## A search among crystals that contain gallium for a chosen minimum direct gap

Among 11 crystals that contain gallium, I looked for one with a minimum direct gap of 0.33 eV, within 0.04 eV, calculating the minimum direct gap with PW91 in GPAW 26.7.0 for one candidate at a time. The calculations used crystal structures that had previously been relaxed with PBEsol. The mean atomic mass is already known for every candidate and is listed below:

| candidate | structure | mean atomic mass (u) |
|---|---|---|
| Al4Ga4As5P3 | Pm | 53.40 |
| Ga3AsP2 | P3m1 | 57.67 |
| AlGaInN3 | Cmc2_1 | 42.26 |
| Ga2Tl2Te3Se | Fmm2 | 126.25 |
| AlGa3Sb4 | Cm | 90.40 |
| Sr3GaN3 | P6_3/m | 53.51 |
| GaAgTeSe | Cc | 96.04 |
| GaIn3P4 | P-43m | 67.26 |
| GaInAsP | P3m1 | 72.61 |
| AlGaInSb3 | Imm2 | 96.13 |
| GaInAsP | Cm | 72.61 |

Earlier results for crystals that contain gallium show that those with a higher mean atomic mass mostly have a smaller minimum direct gap. I used this to guide the choice of candidates.

For Al4Ga4As5P3, the first candidate, the result was 1.10 eV.

As the value was too high, I moved to GaAgTeSe, whose mean atomic mass of 96.04 u is higher. It gave 0.28 eV.

Since this falls short of the target, I turned to a crystal with a lower mean atomic mass, namely AlGa3Sb4 (90.40 u), and obtained 0.25 eV.

The result for AlGa3Sb4 moved away from the target, against the rule of thumb, so the mean atomic mass is evidently not all that counts. I continued the search nonetheless. As the value was too low, I moved to GaInAsP (P3m1), whose mean atomic mass of 72.61 u is lower. It gave 0.33 eV.

This is the crystal sought. The search took four runs in total.